At what pressure is the density of Mg2TiSiO6 (R3) 3.88 g/cm³, to within 0.01 g/cm³? We find out with PBE calculations in VASP. Runs are possible only at 0, 3, 6 and 9 GPa.

We start at 0 GPa and get 3.76 g/cm³.

The current result is too low. It is known that pressure raises the density. This points to 6 GPa, which gives 3.88 g/cm³. With this result inside the tolerance, the search ends. It takes two runs in all.